# Matching a wanted mean nearest-neighbour distance among crystals that contain niobium

The question is which of 10 crystals that contain niobium has a mean nearest-neighbour distance of 2.4748 Å, within 0.0200 Å. The mean nearest-neighbour distance is calculated with PBEsol in SIESTA 5.4.2, for one candidate at a time. The table below lists the mean atomic mass of each candidate. These values are already known.

| candidate | structure | mean atomic mass (u) |
|---|---|---|
| HfTiNb2Ge8 | C222 | 82.8 |
| Nb3Pd | Cmmm | 96.3 |
| TiNbN2 | C2/m | 42.2 |
| SrLaNbZnO6 | F-43m | 48.1 |
| NbW2Si6 | C222 | 69.9 |
| KNaNb2Se6 | Pmm2 | 72.2 |
| TaNbSb2 | Imm2 | 129.3 |
| LaTiTaNbO8 | P2 | 49.1 |
| Nb3Cu4 | I4/mmm | 76.1 |
| Hf3Nb4C3N4 | Cm | 71.4 |

Among crystals that contain niobium, the mean atomic mass and the mean nearest-neighbour distance mostly rise together. So a higher mean atomic mass points to a larger mean nearest-neighbour distance. This guides the next choice.

1. The search begins with KNaNb2Se6, which gives 2.5908 Å.
2. The result is too high. The next candidate is NbW2Si6, with a lower mean atomic mass of 69.9 u. It gives 2.5484 Å.
3. This is too high. So the next candidate should have a lower mean atomic mass. It is LaTiTaNbO8, with a mean atomic mass of 49.1 u. It gives 1.9785 Å.

No crystal met the target. The search rule and the computed values together suggest a mean atomic mass of 49.1 u to 69.9 u. Every untried candidate lies outside this range. In total, three runs were made. The closest result was 2.5484 Å, obtained for NbW2Si6.